# Finding the right share of Se replaced by S for a chosen lattice parameter c in YCuSeO (P4/nmm)

The goal is a lattice parameter c of 8.2749 Å for YCuSeO (P4/nmm), give or take 0.0200 Å. The question is what share of Se replaced by S gets there. We use PBEsol calculations in the unnamed plane-wave code to find out. Runs were possible at a fixed set of settings only. These were 0, 25, 50, 75 and 100 %.

At 0 %, the calculation gives 8.5818 Å. The search began at an extreme setting. The result came out too high. Only settings on one side can bring it down, so 25 % is next. The new value is 8.4751 Å. Draw a straight line through the last two points. It reaches the target near 72 %. At 75 %, the nearest option, the result is 8.2866 Å. This is close enough to the target of 8.2749 Å. The search stops after three runs.